Here is our question. Which of 9 films with (010) faces has an electron affinity of 2.627 eV, within 0.070 eV? We calculate the electron affinity for one candidate at a time, using HSE06+D3(BJ) in VASP 6.6.1. All structures had been relaxed in advance. That relaxation used PBEsol, a different method. For each candidate, the band gap has been calculated before. These values are collected below.

```
candidate         crystal structure    film  band gap (eV)
AlB3As2P2(010)                   Cm   6.8 Å           1.05
AlH3(010)                      Pnnm  11.0 Å           3.98
CdHg2Te3(010)                  Imm2  13.8 Å           1.26
SrCaH4(010)                  Pmc2_1   6.9 Å           3.63
In3Sb2P(010)                   Imm2  13.4 Å           1.05
Al2In3SbAs4(010)                 Cm   4.3 Å           2.25
MgSnO2(010)                  P2_1/m   3.5 Å           2.77
GeSnN2(010)                    Ima2  11.5 Å           1.24
LiAsSe2(010)                     Cc  13.5 Å           1.10
```

We can use earlier results for films with (010) faces. In these, a larger band gap usually comes with a smaller electron affinity. So the band gap helps us choose.

First we calculate AlB3As2P2(010). The result is 4.556 eV. The target is lower than this. We move to a crystal with a larger band gap. That is SrCaH4(010), at 3.63 eV. The result is 1.015 eV. By a straight line through the last two points, the target lies near 2.46 eV in band gap. Al2In3SbAs4(010) (2.25 eV) is nearest and gives 3.376 eV. A linear estimate from the last two results places the target near a band gap of 2.69 eV. The closest remaining candidate is MgSnO2(010), at 2.77 eV, giving 2.582 eV. This crystal fits. The search is over.